Out of 11 crystals that contain selenium, which one has a density of 5.5 g/cm³, to within 0.1 g/cm³? I calculated the candidates one by one with CHGNet 0.3.0 in the chgnet package.

As a guide, the mean atomic mass of all candidates is listed here.

```
candidate     structure  mean atomic mass (u)
HfMoSe4          P4/mmm                 98.39
Cd6SeS5            C2/m                 76.14
TiSe2            rutile                 68.60
Sn6SeS5            C2/m                 79.29
Hg4TeSeS2         P-4m2                134.13
Cd6TeSe2S3         P31m                 88.02
Sn2SeS             R-3m                 87.11
NaLi2TiCuSe4      P-42m                 51.57
SnPb2Te2Se         Imm2                144.55
CaSnSeO2           Amm2                 53.95
CdCu2SnSe4        I-42m                 84.26
```

To choose the next candidate, it helps that for crystals that contain selenium a higher mean atomic mass has mostly gone with a higher density in earlier results.

The first candidate is Sn6SeS5, with a density of 5.2 g/cm³.

That falls short, so the next candidate is Sn2SeS, with a higher mean atomic mass of 87.11 u. Its result is 5.5 g/cm³.

With this result the crystal counts as a match for 5.5 g/cm³, and no further candidates need to be checked.